This section locates the biaxial strain in the (100) plane at which the calculated in-plane stress of YTaO4 (P2/c) equals −1.5 GPa, within 0.3 GPa. All runs use AM05 in SIESTA. The accessible settings are restricted to -1, -0.5, +0.5 and +1 %.

At +1 %, the initial calculation yields 2.6 GPa. −0.5 % is chosen next because the value is too high and more stretching needs more tensile stress. This run gives −1.4 GPa. This lies within the tolerance, and the search ends after two runs.